### Which of the crystals that contain gallium has the wanted effective electron mass

There are 13 crystals that contain gallium to choose from. We want one with an effective electron mass of 0.437 mₑ, give or take 0.010 mₑ. We calculate one candidate at a time with PBE in ABINIT. Earlier calculations give the minimum direct gap for each candidate. They are listed in the table below.

```
candidate          minimum direct gap (eV)
AlGa4P5 (I-4m2)                       1.62
LiGaS2 (R3m)                          1.63
ScAl2GaO6 (R3)                        4.29
GaInCdO4 (R3m)                        0.59
Y3Sc4GaN8 (Pm)                        0.39
Al2GaN3 (P3m1)                        2.82
GaAlN2 (P-4m2)                        2.66
Sc3AlGa2N6 (P3m1)                     2.57
YGaIn2N4 (Cm)                         0.58
AlGa3In4N8 (Pm)                       0.44
LuAl2GaO6 (R3)                        3.83
AlGa3AsP3 (Cm)                        1.30
VGaSi2O8 (I-4m2)                      1.43
```

Among crystals that contain gallium, a larger minimum direct gap mostly goes with a larger effective electron mass. This is known from earlier results. It guided my choice.

The first candidate is Sc3AlGa2N6. Its effective electron mass comes out as 0.270 mₑ. The value is too low, so the next crystal needs a larger minimum direct gap. We try Al2GaN3 (2.82 eV) and get 0.276 mₑ. This is too low. So we pick a crystal with a larger minimum direct gap: LuAl2GaO6, with 3.83 eV. It gives 0.363 mₑ. That value is too low. We move to a larger minimum direct gap and take ScAl2GaO6, whose minimum direct gap is 4.29 eV. The result is 0.439 mₑ. This result is within the tolerance, so the search is over. This is the crystal we wanted.